We wish to determine the share of Si replaced by Sn for which PtSi (Pnma) has a lattice parameter b of 3.637 Å, allowing a tolerance of 0.002 Å. Each trial is a calculation with PBEsol, carried out in the unnamed plane-wave code. Runs may be carried out at 0, 6.25, 12.5 and 25 %, and at no other settings.

At 0 %, the initial run gives 3.607 Å. The first run was placed at one end of the range of settings, and its result came out too low. Only settings on one side are left to try, so the search moves to 12.5 %, which gives 3.637 Å. This lies within the tolerance of the target, and the search ends here after two runs.